The goal here is to find, among 10 films that contain aluminium, one with an ionisation energy of 7.91 eV, within 0.10 eV. Candidates were calculated one after another with PBE in VASP. The crystal structures were relaxed beforehand with PBEsol, a different method from the one used for the values here. The band gap of each candidate is known from earlier calculations and listed below.

```
candidate	crystal structure	film	band gap (eV)
Al2Ge2O7(001)	C2/c	9.1 Å	3.5
Al2GaInN4(100)	I-4	11.4 Å	0.4
Ga3AlAs4(11-20)	P3m1	10.0 Å	1.3
Al3GaO6(11-20)	R-3	9.7 Å	3.2
Al2InAsP2(11-20)	P3m1	8.0 Å	1.3
Al2GaInO6(10-10)	P-3m1	5.5 Å	1.7
BaAlSiH(11-20)	P3m1	10.8 Å	0.5
Al2Ga3P4N(11-20)	R3m	7.5 Å	1.5
AlGa2In3As3P3(010)	Cm	18.3 Å	0.8
InAlN2(11-20)	R3m	9.9 Å	0.9
```

Among films that contain aluminium, a larger band gap has mostly gone with a higher ionisation energy in earlier results, and the search uses this.

1. First in line is InAlN2(11-20). Its ionisation energy is 5.17 eV.
2. The result lies below the target. We therefore moved to a larger band gap and tried Al2Ge2O7(001) (3.5 eV), which gives 7.95 eV.

So this is the crystal we were after, and no further candidates need checking.